Determination of the biaxial strain in the (001) plane at which GdTiGe (I4/mmm) attains a prescribed mean nearest-neighbour distance

Calculations with PET-OMat-S, performed in UPET, are used to find the biaxial strain in the (001) plane that brings the mean nearest-neighbour distance of GdTiGe (I4/mmm) to 2.8115 Å within 0.0020 Å. The set of settings for which runs are possible is limited to -3, -2, -1 and 0 %.

The first calculation, at 0 %, gives 2.8385 Å. The last value was found to be too high. This points to the side of −2 %, because stretching a crystal usually moves its atoms apart, and a value of 2.8117 Å was obtained with that setting. This result meets the target within the tolerance. The search was accordingly concluded, two runs having been made in all.